We calculate the band gap of 14 crystals that contain gallium one after another, with revTPSS in VASP, until one lands within 0.07 eV of 0.67 eV. All structures were relaxed with r2SCAN before these calculations.

Already known for each candidate is the mean atomic mass, listed here:

```
candidate,structure,mean atomic mass (u)
Al2Ga3InSb6,Cm,92.38
Zn2AlGa3O8,R-3m,35.35
GaIn3Te4,Pmmm,115.57
Al2Ga3InAs6,Cm,68.96
VGaSe2,R-3m,69.65
AlGa2Sb2As,Imm2,80.81
Al3Ga2InAs6,Pm,65.40
Sc2GaIn2N5,R-3m,45.93
GaAs,wurtzite,72.32
GaInBP3,Imm2,48.05
ScGa2InSe6,P-3m1,77.30
Ga2In2GeO8,C2/m,43.82
ScGaIn2N4,C2/m,50.04
Al2Ga2Sb3As,R3m,79.20
```

For crystals that contain gallium, earlier results link a higher mean atomic mass to a smaller band gap in most cases. The search uses this to pick candidates. For Sc2GaIn2N5, the first candidate, the calculation gives 1.63 eV. That is too high, so the next candidate has a higher mean atomic mass: GaAs, at 72.32 u. It gives 0.66 eV. The candidate GaAs meets the target with 0.66 eV, after two runs.